# The mean nearest-neighbour distance of Al4As3P (R3m) as a function of biaxial strain in the (0001) plane

The question is which biaxial strain in the (0001) plane gives Al4As3P (R3m) a mean nearest-neighbour distance of 2.4045 Å, within 0.0030 Å. Runs at several settings with PBEsol in Quantum ESPRESSO 7.5 answer it. For reference, the available settings are -3, -1.5, 0, +1.5 and +3 %, and no others.

A first run is made at 0 %. The result is 2.4222 Å. It is known that stretching a crystal usually moves its atoms apart. With the current value too high, the next setting to try is -3 %, which yields 2.3891 Å. A linear estimate based on the two most recent runs points to about -1.6 %. Running at the nearest setting, -1.5 %, gives 2.4053 Å. This lies within the tolerance, so the search ends after three runs.